### Searching crystals that contain nitrogen for a target effective hole mass

The search is among 11 crystals that contain nitrogen. The target is an effective hole mass of 0.644 mₑ, within 0.040 mₑ. Calculations are made singly, with PBEsol in VASP.

Values of band gap from earlier calculations are available for all candidates. They are shown here.

<table>
<tr><th>candidate</th><th>band gap (eV)</th></tr>
<tr><td>Zn3GaBN4 (Cc)</td><td>0.739</td></tr>
<tr><td>InAlN2 (C2)</td><td>0.975</td></tr>
<tr><td>YSc4Ga2N7 (Cm)</td><td>0.532</td></tr>
<tr><td>Al2B2PN3 (P3m1)</td><td>0.720</td></tr>
<tr><td>YGa2N3 (P3m1)</td><td>1.307</td></tr>
<tr><td>Si5SnN8 (Pm)</td><td>2.954</td></tr>
<tr><td>Al10GaInN12 (C2/m)</td><td>3.394</td></tr>
<tr><td>Y3ScGa2N6 (C2/m)</td><td>0.835</td></tr>
<tr><td>GaB2PN2 (I-4m2)</td><td>0.765</td></tr>
<tr><td>Al2Ga9InN12 (Cm)</td><td>1.971</td></tr>
<tr><td>K2NaN9 (C2/m)</td><td>4.281</td></tr>
</table>

Earlier results for crystals that contain nitrogen show that those with a larger band gap mostly have a larger effective hole mass. This is used to guide the choice.

A first calculation is made for Zn3GaBN4. It gives 0.949 mₑ.

The result is too high. A smaller band gap is therefore sought. YSc4Ga2N7 is chosen (0.532 eV), and it gives 0.660 mₑ.

This crystal is accordingly the one looked for, and no further crystals are examined.